The search covers 8 crystals of two elements, looking for a maximum atomic spin moment of 1.566 μB within 0.040 μB, and each candidate is calculated individually with HSE06 in VASP. Before these calculations, all structures had been relaxed with PBEsol. Earlier calculations already give the density of states near the Fermi level for every candidate, as listed here:

| candidate | DOS within 0.2 eV of the Fermi level (states/eV per atom) |
|---|---|
| FePt (P4/mmm) | 0.36 |
| FeCo3 (Cu3Au type) | 0.35 |
| GdZn (CsCl type) | 0.45 |
| Fe3N (P-6m2) | 0.33 |
| FeCu (P4/mmm) | 0.29 |
| MnGe (P2_13) | 0.36 |
| AlCo3 (Cu3Au type) | 0.25 |
| CoPt3 (Cu3Au type) | 0.44 |

Earlier results for crystals of two elements show that those with a higher density of states near the Fermi level mostly have a larger maximum atomic spin moment, which helps guide the choice of the next candidate.

First up is FeCu, with a result of 3.066 μB. That is too high, so the next candidate should have a density of states near the Fermi level that is lower: AlCo3, with 0.25 states/eV per atom. It gives 1.593 μB. This crystal fits the requirement, so no further candidates need to be checked.